The target is a band gap of 0.98 eV for GaIn3Se3S (P3m1), to within 0.04 eV. The setting varied is biaxial strain in the (0001) plane, and each run uses PBE+D3(BJ) in VASP. Runs exist for -4.5, -3, -1.5 and 0 % only.

The first run, at 0 %, gives 0.45 eV. Too low a value at the very first setting, which lies at one end of the range, leaves settings on one side only. Of these, -3 % is tried next and gives 1.00 eV. That result meets the target of 0.98 eV within the tolerance, so no further runs are needed.